In this example, runs with r2SCAN in VASP 6.6.1 are made at different settings of biaxial strain in the (110) plane until the minimum direct gap of ZrSnSe2S2 (P-4) lies within 0.01 eV of 1.30 eV. The setting can take only the values 0, +0.8, +1.6 and +2.4 %, and each run uses one of these.

Starting at 0 %, the calculation gives 1.47 eV. An extreme setting was used first, and the value it produced is above the target. Because no setting lies further out, the search proceeds inward to +1.6 %, which gives 1.36 eV. From a linear estimate based on the last two runs, the target should be reached at roughly +2.47 %. The nearest available setting is +2.4 %, so the next run is made there. It gives 1.30 eV. Since this value is within the tolerance, no further run is needed. In total, the search took three runs.